# Looking through crystals of three elements for a crystal with a given density

Using VASP 6.6.1 with PBEsol, we go through 12 crystals of three elements, one at a time, to find a density of 8.89 g/cm³ within 0.20 g/cm³. The candidates and their mean atomic mass, which is known in advance, are as follows.

```
candidate,structure,mean atomic mass (u)
Na3CuI4,P-43m,80.0
NbV3N5,Cm,35.1
PdPtS2,P-3m1,91.4
Zn2SeS,Ima2,60.4
CaSc2Si2,P4mm,37.2
Hf2Al3Rh,R-3m,90.1
ZnAgN,P6_3/mmc,62.4
TaVSi,P3m1,86.7
KVSe2,C2/c,62.0
NiPbC,half-Heusler,92.6
TiNbS4,Pmn2_1,44.8
GaFe6Sn,P4/mmm,65.4
```

For crystals of three elements, earlier results suggest a simple guide: a higher mean atomic mass usually comes with a higher density. For ZnAgN, the first candidate, we obtain 7.86 g/cm³. The value falls short, so we look for a higher mean atomic mass. GaFe6Sn has 65.4 u and gives 8.78 g/cm³. This is close enough, so the search ends with this crystal after two runs.